### Locating the strain along [001] under uniaxial stress at which ZrTi2TaVN5 (Imm2) attains a target volume per atom

We determine the strain along [001] under uniaxial stress at which the volume per atom of ZrTi2TaVN5 (Imm2) reaches 10.07 Å³ within 0.01 Å³, using PBE calculations in VASP 6.6.1. Calculations are available only at the following settings: -4.5, -3, -1.5 and 0 %.

The first setting, 0 %, yields 10.28 Å³. It is known that stretching a crystal usually gives it more volume. As the value so far is too high, the search moves to -1.5 %, which gives 10.21 Å³.

From a straight line through the last two runs, the target lies at about -4.5 %. The run at -4.5 %, the closest available setting, gives 10.07 Å³. As this is within tolerance of the target value, no further runs are needed.